**On the dependence of the mean nearest-neighbour distance of KSn3P3 (Pnma) on share of Sn replaced by Si**

The aim is to find, by calculation with PBE in VASP, the share of Sn replaced by Si for which the mean nearest-neighbour distance of KSn3P3 (Pnma) equals 2.445 Å within 0.009 Å. Calculations are available at 0, 33.3, 58.3, 75 and 100 % and at no other settings.

At 75 %, the starting point, the result is 2.461 Å. The value exceeds the target, but one run alone does not reveal which way the setting should change. A second run at 33.3 % gives 2.580 Å. The value moved away from the target. A run at 100 %, on the other side, yields 2.417 Å. Between 75 % and 100 %, two adjacent settings, the target of 2.445 Å is passed, but both results miss it by more than the tolerance. Of these, 75 % comes nearest, at 2.461 Å. Linear interpolation places the target at about 84 %.